This search goes through 11 crystals that contain nitrogen one at a time, calculating the minimum direct gap with HSE06@PBE in GPAW 26.7.0, until one reaches 2.66 eV within 0.09 eV. The crystal structures had been relaxed beforehand with rev-vdW-DF2.

The table lists the known mean atomic mass of every candidate.

```
candidate  structure  mean atomic mass (u)
B2PN            Pmm2                  16.7
Ge2IN         Pmn2_1                  71.5
InAlN2          P3m1                  42.5
GaB3AsN3          Cm                  27.4
AsN           Cmc2_1                  44.5
HgAsI2N         Amm2                 108.7
AlPN2           C2/m                  21.5
AlBN2           Cmm2                  16.5
AlBN2          P-62m                  16.5
AlGaBN3         Cmcm                  24.9
GaB5As3N3      P-6m2                  32.5
```

The choice is guided by earlier results for crystals that contain nitrogen: in these, a higher mean atomic mass usually comes with a smaller minimum direct gap. First up is GaB5As3N3: its minimum direct gap comes out at 0.72 eV. The value is too low, so the next candidate, AlBN2 (P-62m), has a lower mean atomic mass (16.5 u). It yields 3.93 eV. The last two results, taken on a straight line, point to a mean atomic mass near 22.8 u. Next is AlPN2, closest at 21.5 u. It gives 2.69 eV. So AlPN2 is the answer, at 2.69 eV, found in three runs.